The task is to locate the strain along [0001] under uniaxial stress for which the band gap of ZnCdSeS (P3m1) equals 0.632 eV, with a tolerance of 0.005 eV. All runs use PBEsol in GPAW. Because the runs were restricted to -2.4, -1.6, -0.8 and 0 %, intermediate settings are not considered here.

The search begins at 0 %, where the result is 0.591 eV.

Because the opening run at the extreme end of the range already produced a value below the target, the search could move in one direction only. At -0.8 % the result was 0.631 eV.

With this value inside the tolerance, no further runs are needed.